On the biaxial strain in the (0001) plane required for a given volume per atom of ZrTa4C5 (R-3m)

Calculations with PBE, performed in VASP 6.6.1, are used to determine the biaxial strain in the (0001) plane at which ZrTa4C5 (R-3m) attains a volume per atom of 11.40 Å³, to within 0.02 Å³. The set of settings at which calculations were possible is limited to -3, -2, -1 and 0 %.

Calculated at -3 %, the value is 11.10 Å³. The search has so far produced a value that is too low. As stretching a crystal usually gives it more volume, the next run is made at -1 %, which returns 11.40 Å³. The search is thus complete after two runs: -1 % gives 11.40 Å³, which is within the tolerance.